At which pressure does the volume per atom of Ni3PdGe4 (Pm) come to 14.48 Å³, within 0.03 Å³? We answer this with PBE calculations in VASP 6.6.1. The search is limited to the settings 0, 1.5, 3, 4.5 and 6 GPa.

We start at 6 GPa. The result is 13.89 Å³.
The value so far is too low. We know that pressure lowers the volume per atom. The next setting is therefore 3 GPa. It gives 14.17 Å³.
The linear estimate from the last two runs is about −0.3 GPa. We run the nearest setting, 0 GPa. The result is 14.48 Å³.
This matches the target of 14.48 Å³ within the tolerance. The search ends after three runs.